### Locating the share of Mg replaced by Cd that yields the required band gap in MgSe (zinc blende)

Runs with HSE06 in VASP are used to determine the share of Mg replaced by Cd at which MgSe (zinc blende) has a band gap of 2.312 eV, within 0.090 eV. Structural relaxation was carried out separately, with r2SCAN, before these values were calculated. Calculations are available only at 0, 25, 50, 75 and 100 %.

The initial calculation, at 0 %, returns 3.660 eV. With the first result too high at an end of the range, only one side of the settings was left to try. Setting 50 % came next and yielded 2.490 eV.

The last step went the right way but not far enough, so the next run is at 75 %. It gives 2.036 eV. No available setting reaches 2.312 eV within the tolerance. The adjacent settings 50 % and 75 % give results on either side of it. Setting 50 % is the closer, with 2.490 eV, and a linear estimate between the two gives about 60 %.